The task is to find, among 10 crystals of space group P-6m2, a crystal with a mean nearest-neighbour distance of 2.2162 Å, within 0.0300 Å. We calculate the mean nearest-neighbour distance for one candidate after another, with r2SCAN in VASP.

Below, the candidates are listed with their mean atomic mass, which we know beforehand.

| candidate | mean atomic mass (u) |
|---|---|
| NbVCN | 42.5 |
| Ag2SnPbO4 | 75.7 |
| V4AsC2Cl | 42.3 |
| Ca2SeS | 47.8 |
| TiCo6Mo | 62.2 |
| InAgSb2 | 116.6 |
| KIn6Cu4 | 89.3 |
| Ag2AuSn | 132.9 |
| Al2SbAs | 62.7 |
| In2CdSnO6 | 55.7 |

Among crystals of space group P-6m2, a higher mean atomic mass has mostly gone together with a larger mean nearest-neighbour distance in earlier results. This helps us decide which candidate to try next.

We start the search with NbVCN and obtain 2.0461 Å. The result is below the target. We therefore choose a candidate with a higher mean atomic mass, namely In2CdSnO6 at 55.7 u, and obtain 2.0750 Å. A linear estimate gives a mean atomic mass of about 120.2 u. Among the remaining candidates, InAgSb2 comes closest at 116.6 u. It gives 2.9369 Å. From a linear estimate based on the last two runs, the target should lie at a mean atomic mass near 65.7 u. The closest candidate left is Al2SbAs, with 62.7 u. Its result is 2.7023 Å. We are above the target, and a crystal with a lower mean atomic mass comes next: TiCo6Mo, at 62.2 u. Its result is 2.4418 Å. So the search ends without a match. Taking the results so far together with the rule that guided the search, the crystal we want should have a mean atomic mass between 55.7 u and 62.2 u, yet none of the candidates we have not tried falls in that range. The closest we came was In2CdSnO6, at 2.0750 Å.